**Which of the crystals of space group I4/mmm has the minimum direct gap we want?**

In this exercise I search 9 crystals of space group I4/mmm for a minimum direct gap of 2.70 eV, within 0.01 eV, calculating one candidate at a time with HSE06+D3(BJ)-ATM in the unnamed code. The crystal structures come from an earlier relaxation with PBE.

The mean atomic mass is known for all candidates. The table below shows it.

```
candidate  mean atomic mass (u)
Sc3Ga2N5                     34
Sc3In2N5                     43
Sc4GaN5                      32
Sc4AlN5                      28
Sc3Al2N5                     26
Sc4InN5                      36
YSc4N5                       34
LiAuO                        73
Y2Sc3N5                      38
```

I choose the candidates using a trend from earlier results: among crystals of space group I4/mmm, the minimum direct gap is mostly larger where the mean atomic mass is higher.

I begin the search with Sc4GaN5 and obtain 1.21 eV. Since the value is too low, I move to Sc3In2N5, whose mean atomic mass is higher at 43 u. The result is 1.45 eV. The result is below the target. I therefore choose LiAuO, with a higher mean atomic mass of 73 u, and get 2.70 eV. It matches the target of 2.70 eV within the tolerance, so this is the crystal I was looking for.